# A search among crystals of space group P4/nmm for a given density

A search was undertaken among 12 crystals of space group P4/nmm for a density of 9.743 g/cm³, within 0.200 g/cm³. Candidates are treated individually, with MACE-MPA-0 in MACE. The table below gives the known mean atomic mass for every candidate.

| candidate | mean atomic mass (u) |
|---|---|
| TiAg | 78 |
| Sr2FeO3F | 43 |
| NdAuSO | 97 |
| NdSbTe | 131 |
| SrSnP | 79 |
| Cu2Sb | 83 |
| CrWN | 83 |
| CuGeO2 | 42 |
| NaLiO | 15 |
| LaPd2Sb2 | 119 |
| LaNiIrAs2 | 108 |
| BaSrZrSnO6 | 53 |

The choice among the candidates draws on earlier results for crystals of space group P4/nmm, in which those with a higher mean atomic mass mostly also have a higher density. The first candidate is NdAuSO, whose density comes out as 9.156 g/cm³. As the value is too low, the search moved to a higher mean atomic mass, taking LaNiIrAs2 (108 u). The outcome was 9.742 g/cm³. This crystal meets the requirement, and the search is accordingly closed.